## Matching a required minimum direct gap within a set of crystals that contain boron

The task was to find which of 8 crystals that contain boron has a minimum direct gap of 4.2 eV, within 0.2 eV. The minimum direct gap was calculated for one candidate at a time with vdW-DF-cx in SIESTA 5.4.2. Before these calculations, all structures were relaxed with PBE.

The mean atomic mass of each candidate was already known and is listed below.

| candidate | mean atomic mass (u) |
|---|---|
| Al2In2BN5 (R3m) | 36.4 |
| Y2Al2BN5 (R3m) | 31.3 |
| ScBO3 (R-3c) | 20.8 |
| AlB5N6 (P31m) | 13.8 |
| Sc2Al2BN5 (R3m) | 22.5 |
| AlBN2 (P3m1) | 16.5 |
| GaIn2BP4 (Pm) | 54.3 |
| GaIn2BN4 (Pm) | 45.8 |

For crystals that contain boron, earlier results indicated that the minimum direct gap was mostly smaller where the mean atomic mass was higher. The search made use of this. The initial candidate, GaIn2BN4, yielded a minimum direct gap of 0.5 eV. Too low. The next candidate, ScBO3, had a lower mean atomic mass (20.8 u) and gave 4.1 eV. This crystal satisfied the criterion, and the search was closed.